## Finding the biaxial strain in the (11-20) plane that gives CoRh (R-3m) a target volume per atom

The aim is to find the biaxial strain in the (11-20) plane that brings the volume per atom of CoRh (R-3m) to 12.43 Å³, within 0.02 Å³. Each run is a MACE-MPA-0 calculation in MACE. For reference, the available settings are -3, -2, -1 and 0 %, and no others.

Starting at 0 %, the calculation gives 12.89 Å³.

The value so far is too high. Since stretching a crystal usually gives it more volume, the next run moves to -2 %, which gives 12.56 Å³.

A linear estimate from the last two runs puts the target near -2.8 %. The closest setting that can be used is -3 %, and it gives 12.42 Å³.

This falls within the tolerance, so the search is complete.